We want the biaxial strain in the (0001) plane at which Si5GeN8 (R-3m) has a minimum direct gap of 2.173 eV, with a tolerance of 0.020 eV. Each run is a PBEsol calculation in VASP. Only the following settings can be used in a run: -1.5, -0.75, 0, +0.75 and +1.5 %.

The first setting tried is −1.5 %, which gives 2.515 eV.

The result of the first run, made at the edge of the range of settings, was above the target. This leaves settings on one side only. Of these, −0.75 % is run next, with the result 2.449 eV.

A linear estimate from the last two runs puts the target near +2.39 %. We use the closest available setting, +1.5 %. It gives 2.164 eV.

No further runs are needed, because this value is within the tolerance. In total, the search took three runs.

Here are all the runs from the steps above, in the order in which they were made.

| strain (%) | minimum direct gap (eV) |
|---|---|
| −1.5 | 2.515 |
| −0.75 | 2.449 |
| 1.5 | 2.164 |